Here is our question. Which of 12 crystals with the rock-salt structure has a density of 6.71 g/cm³, within 0.20 g/cm³? We calculate the density for one candidate at a time, using BLYP+D4 in the unnamed plane-wave code. Before starting, look at the mean atomic mass. The table gives it for all candidates.

```
candidate  mean atomic mass (u)
MgO                        20.2
WC                         97.9
SnTe                      123.2
FeO                        35.9
InP                        72.9
CoO                        37.5
CaO                        28.0
ScS                        38.5
SnAs                       96.8
PbTe                      167.4
NiO                        37.3
MgS                        28.2
```

The mean atomic mass is a good guide here. For crystals with the rock-salt structure, earlier results show that a higher mean atomic mass mostly means a higher density. We choose candidates with this in mind.

1. The search starts at FeO. There the density is 6.03 g/cm³.
2. The value lies below the target. The next candidate should have a higher mean atomic mass. ScS has 38.5 u, and it gives 3.68 g/cm³.
3. The result for ScS moved away from the target. This goes against the rule of thumb. So the mean atomic mass is not all that counts. We continue the search. We continue with InP, whose mean atomic mass is higher at 72.9 u, because the last result is too low. This yields 5.74 g/cm³.
4. A linear estimate from the last two results places the target near a mean atomic mass of 89.1 u. The closest remaining candidate is SnAs, at 96.8 u, giving 6.62 g/cm³.

This crystal is the one we wanted. The search ends after four runs.